The question to be answered is at which strain along [001] under uniaxial stress the density of InAs (zinc blende) reaches 5.564 g/cm³, within 0.004 g/cm³. It is answered by calculations with r2SCAN in VASP. It is assumed that runs are possible at -2.4, -1.2, 0, +1.2 and +2.4 % and at no other settings.

The first run, at -1.2 %, gives 5.547 g/cm³.
The next setting is fixed by the observation that stretching a crystal usually lowers its density. As the present value is too low, the run is made at -2.4 %. It gives 5.564 g/cm³.
This is within the tolerance, and the search is ended.